The task is to find which of 13 crystals that contain vanadium has a longitudinal speed of sound of 10.02 km/s, within 0.20 km/s. The longitudinal speed of sound is calculated for one candidate at a time, with LDA in SIESTA.

The mean nearest-neighbour distance of each candidate is known from earlier calculations. The table lists these values.

```
candidate     structure  mean nearest-neighbour distance (Å)
VGe2Sb              R3m                               2.5663
VWN2              P-3m1                               2.0794
TiVN2             P-3m1                               2.0666
VRuSi      half-Heusler                               2.4406
VMn           CsCl type                               2.4388
NbVN2             P-3m1                               2.0937
TaVN2             P-3m1                               2.0986
VN            rock salt                               2.0286
VC            rock salt                               2.0511
VAl3             I4/mmm                               2.6204
V4CN3              Cmmm                               2.0124
VIrSi      half-Heusler                               2.4534
Sr2VAlO6          Fm-3m                               2.0262
```

Within crystals that contain vanadium, the longitudinal speed of sound is mostly lower where the mean nearest-neighbour distance is larger. This rule from earlier results directs the search.

1. VC is calculated first. It gives 10.34 km/s.
2. This result is too high. A crystal with a larger mean nearest-neighbour distance is therefore next. This is NbVN2, with a mean nearest-neighbour distance of 2.0937 Å. It gives 9.23 km/s.
3. The last two results define a straight line. It reaches the target at a mean nearest-neighbour distance of about 2.0634 Å. TiVN2 is nearest among those left, at 2.0666 Å, and it gives 10.05 km/s.

The tolerance is met. The search ends after three runs.